### Setting the mean nearest-neighbour distance of Sr2Hf2TeO5 (I422) by adjusting the pressure

The mean nearest-neighbour distance of Sr2Hf2TeO5 (I422) depends on the pressure, and the task is to find the setting at which it equals 2.3169 Å within 0.0010 Å. All calculations use PBEsol in VASP. Only the settings 0, 2, 4 and 6 GPa are available for the runs.

The first calculation, at 0 GPa, gives 2.3274 Å. So far the value is too high. Since pressure usually brings the atoms closer together, the next setting should lie on the side that corrects this, and 2 GPa was chosen. It gave 2.3175 Å. With this result the target of 2.3169 Å is met within the tolerance, and the search ends.